The search concerns Bi3SbTe6 (R3m) and asks which biaxial strain in the (0001) plane brings its band gap to 0.204 eV, within 0.005 eV. The answer is obtained from PBE+D3(BJ) calculations in VASP. Calculations are available only at -2.4, -1.6, -0.8 and 0 %.

A first calculation at 0 % yields 0.163 eV.

A value that is too low at the very edge of the range leaves only one direction open. Accordingly, -0.8 % is tried next, with a result of 0.203 eV. This lies within the tolerance, and no further runs are required.